# Which of the crystals that contain aluminium meets a target band gap

Here we search 13 crystals that contain aluminium for a band gap of 2.28 eV, to within 0.09 eV. Each candidate is calculated in turn with PBE, using CP2K 2026.2. The geometries come from an earlier relaxation with PBEsol. Already known for all candidates is the mean atomic mass, listed below.

\begin{tabular}{lr}
\hline
candidate & mean atomic mass (u) \\
\hline
Al2CuPt (P-3m1) & 78.15 \\
Sc4AlGaAs6 (P3m1) & 60.51 \\
SrAl2Ga2 (C2/m) & 56.21 \\
NaLiAl2O4 (C2/m) & 18.49 \\
Al4In2PN5 (P3m1) & 36.55 \\
YAl2InN4 (P2/m) & 39.21 \\
ScAlInN3 (I4mm) & 38.13 \\
Al6CoRu3 (P3m1) & 52.40 \\
Al2GaInS6 (Cm) & 43.09 \\
Al7InN8 (P4/mmm) & 25.98 \\
TiAl2Ir (I-4m2) & 73.51 \\
Zr4Al3C6 (P6\_3/mmc) & 39.84 \\
Sc5AlN6 (C2/m) & 27.98 \\
\hline
\end{tabular}

In earlier results for crystals that contain aluminium, a smaller band gap mostly came with a higher mean atomic mass, so the mean atomic mass serves as a guide.

The search opens with Sc5AlN6, and the result is 0.15 eV. Below target. Next is NaLiAl2O4, chosen for its lower mean atomic mass (18.49 u), and it gives 5.58 eV. By a straight line through the two latest points, the target corresponds to a mean atomic mass of about 24.26 u. We pick Al7InN8, at 25.98 u, and get 2.23 eV. That matches 2.28 eV closely enough, so this crystal is the one.